The question was at which pressure the lattice parameter c of Al2GaAs3 (Imm2) reaches 5.6301 Å, within 0.0070 Å. I answered it with PBEsol calculations in VASP 6.6.1. Keep in mind that the calculations can only be done at 0, 1.5, 3, 4.5 and 6 GPa.

The first run, at 6 GPa, gave 5.5378 Å. With the current value too low, and given that pressure usually shortens the lattice parameters, the sensible next step was 3 GPa. It produced 5.5995 Å. The last two runs, joined by a straight line, point to roughly 1.5 GPa. I used 1.5 GPa, the closest available, and it gave 5.6341 Å. That meets the target: at 1.5 GPa, the value is 5.6341 Å. It took three runs.